Screening of crystals of 5 elements for volume per atom

Which of 8 crystals of 5 elements has a volume per atom of 25.61 Å³, within 0.60 Å³? The volume per atom is calculated for one candidate at a time with MACE-MPA-0 in MACE.

The candidates, with their known mean atomic mass:

| candidate | mean atomic mass (u) |
|---|---|
| Al2In2Sb2PN (P3m1) | 71.5 |
| YScSi3N4O3 (Cmm2) | 26.8 |
| La2Y2Sc3AlO12 (P-4) | 40.5 |
| Mg2ZnCdSeS3 (Amm2) | 50.2 |
| BaSrMnSnO6 (P3m1) | 49.5 |
| Li2ZrAlBO6 (R3m) | 21.7 |
| GaInAg2TeSe3 (P1) | 95.6 |
| HfSi2Ge3Sn2O16 (Pmm2) | 39.4 |

The choice is guided by earlier results for crystals of 5 elements, in which the volume per atom is mostly larger where the mean atomic mass is higher.

1. La2Y2Sc3AlO12 is taken first and gives 12.45 Å³.
2. Since the value is too low, GaInAg2TeSe3 follows, with its higher mean atomic mass of 95.6 u. The result is 28.87 Å³.
3. The value is too high. Mg2ZnCdSeS3 is calculated next, because its mean atomic mass of 50.2 u is lower. The result is 24.06 Å³.
4. The last two results, joined by a straight line, point to a mean atomic mass near 64.8 u. Among those left, Al2In2Sb2PN at 71.5 u is closest, and it gives 25.44 Å³.

It is thus the crystal sought, found after four runs.